# Minimum optical phonon frequency of crystals of space group Amm2: locating a target value

Among 9 crystals of space group Amm2, we look for one with a minimum optical phonon frequency of 88 cm⁻¹, to within 4 cm⁻¹. Candidates are calculated one after another with PET-OMat-S in UPET 0.3.1. For each candidate, the bulk modulus is already available from previous calculations:

| candidate | bulk modulus (GPa) |
|---|---|
| TiAl2CoNi2 | 157.1 |
| TaW2MoP4 | 213.0 |
| ZrWSi4 | 145.9 |
| Ga2In2SbP3 | 55.7 |
| Mn2Fe5Ni | 162.7 |
| Pd5RuGe3 | 155.3 |
| ZrNbCu2 | 126.2 |
| CuAg3Pd2Sn2 | 101.1 |
| Fe2CoNi8Pt | 190.3 |

In earlier results for crystals of space group Amm2, the bulk modulus and the minimum optical phonon frequency mostly rise together: a higher bulk modulus, a higher minimum optical phonon frequency. This trend guides the search among the candidates.

First candidate: Pd5RuGe3, with 34 cm⁻¹. The value is below the target. The next candidate, Fe2CoNi8Pt, has a higher bulk modulus of 190.3 GPa and yields 86 cm⁻¹. The tolerance is met, and the search ends with this crystal.